### How to screen crystals of space group I-4m2 for a target shear modulus

This search goes through 9 crystals of space group I-4m2 to find one with a shear modulus of 118.86 GPa, within 4.00 GPa. The shear modulus is calculated with GFN1-xTB in tblite 0.8.0, one candidate at a time.

Since the mean nearest-neighbour distance of each candidate was calculated earlier, we can list it right away:

| candidate | mean nearest-neighbour distance (Å) |
|---|---|
| AlIn4P5 | 2.5232 |
| Al3Ga2As4N | 2.3178 |
| Ga5As4P | 2.4819 |
| AlIn2P3 | 2.4883 |
| AlGa4SbAs4 | 2.4945 |
| GaIn2AsP2 | 2.5102 |
| AlGa2AsP2 | 2.4277 |
| Ga2InAsP2 | 2.4533 |
| Si4GeC5 | 1.9441 |

Here a trend helps: among crystals of space group I-4m2, a larger mean nearest-neighbour distance mostly goes with a lower shear modulus, according to earlier results. This guides which candidate to try next.

We begin with AlGa4SbAs4. Its calculated shear modulus is 26.19 GPa.

That falls short, so the next candidate is Si4GeC5, with a smaller mean nearest-neighbour distance of 1.9441 Å. Its result is 131.72 GPa.

The value lies above the target. A crystal with a larger mean nearest-neighbour distance is therefore next: Al3Ga2As4N, whose mean nearest-neighbour distance is 2.3178 Å. It gives 27.65 GPa.

So far the search has not found a match. From the results and the rule that guided the search, the crystal we want should have a mean nearest-neighbour distance between 1.9441 Å and 2.3178 Å, yet none of the remaining candidates falls in that range. The closest result came from Si4GeC5, with 131.72 GPa.